My goal was a mean nearest-neighbour distance of 3.267 Å for SrHfBi2Sb4 (P4/mmm), within 0.001 Å, by adjusting the biaxial strain in the (001) plane. I did the calculations in UPET 0.3.1 at the PET-MAD-S 1.6 level. The settings available to me are 0, +1, +2 and +3 %, and nothing in between.

Starting at 0 %, I got a value of 3.248 Å.

The last result was too low, and since stretching a crystal usually moves its atoms apart, +2 % was the sensible next setting. That run gave 3.268 Å.

This meets the target of 3.267 Å within the tolerance, and I ended the search after two runs.